# Picking one of the crystals that contain magnesium by its transverse speed of sound

Which of 14 crystals that contain magnesium has a transverse speed of sound of 4.3 km/s, within 0.1 km/s? The transverse speed of sound is calculated with PET-MAD-S 1.6 in UPET, one candidate at a time.

Here are the volumes per atom of all candidates, taken from earlier calculations.

```
candidate,structure,volume per atom (Å³)
K2MgF4,I4/mmm,14.67
NaMgSb,P4/nmm,27.20
MgZn2CdSe2S2,P-42m,23.29
Mg2PBr,P3m1,22.87
K6MgTe4,P6_3mc,40.15
Mg5Te4S,R3m,31.29
MgAuF3,cubic perovskite,12.21
MgGeN2,R3m,11.94
Mg4Ga2Ag2Se7S,Pm,25.21
MgZn2SeS2,I-4m2,21.62
CaMgBiF,P4/nmm,22.34
Mg3Al2S6,Pnnm,20.37
Mg3CdO4,Pm-3m,10.57
MgHg4S5,I-4m2,25.41
```

Among crystals that contain magnesium, a larger volume per atom has mostly gone with a lower transverse speed of sound in earlier results. The search uses this to pick candidates. For MgAuF3, the first candidate, the result is 2.3 km/s. Below the target. Next is Mg3CdO4, with a volume per atom of 10.57 Å³, which is smaller. The calculation gives 4.4 km/s. That matches the target 4.3 km/s within the tolerance, and the search ends after two runs.